**Search over biaxial strain in the (0001) plane for a target volume per atom of Au4Ru (R-3m)**

Calculations with PBE, performed in the unnamed code, were used to establish at which biaxial strain in the (0001) plane the volume per atom of Au4Ru (R-3m) came to 17.297 Å³ within a tolerance of 0.020 Å³. No settings other than -0.75, 0, +0.75 and +1.5 % could be used for the runs.

Starting at 0 %, the calculation gave a value of 17.132 Å³. The current value was too low, and because stretching a crystal usually gives it more volume, the search turned to the side this implied. At +1.5 % the result was 17.334 Å³. As the target was between the results obtained at 0 % and +1.5 %, the setting +0.75 % was tried next, giving 17.233 Å³. The target of 17.297 Å³ lay between the results for the neighbouring settings +0.75 % and +1.5 %, but neither came within the tolerance. The closer of the two was +1.5 %, with 17.334 Å³. A straight-line interpolation between the two results placed the target at about +1.23 %.